### The mean nearest-neighbour distance of MoTeSe (P-6m2) as a function of biaxial strain in the (0001) plane: search for the target value

At which biaxial strain in the (0001) plane does the mean nearest-neighbour distance of MoTeSe (P-6m2) come to 2.6185 Å, within 0.0009 Å? This is answered by PBE+D3(BJ) calculations carried out in VASP. Results can be obtained at -2.25, -1.5, -0.75 and 0 % and at no intermediate or additional settings.

A first run is made at 0 %, giving 2.6251 Å. It is known that stretching a crystal usually moves its atoms apart. With the current value too high, -0.75 % was therefore chosen next, and 2.6205 Å was obtained. Not far enough yet. The next run is made further on, at -1.5 %, and gives 2.6162 Å. The search ends without a match. The results for -1.5 % and -0.75 %, which are adjacent settings, bracket 2.6185 Å, yet both fall outside the tolerance. -0.75 % comes closest, at 2.6205 Å. Linear interpolation places the target at roughly -1.10 %.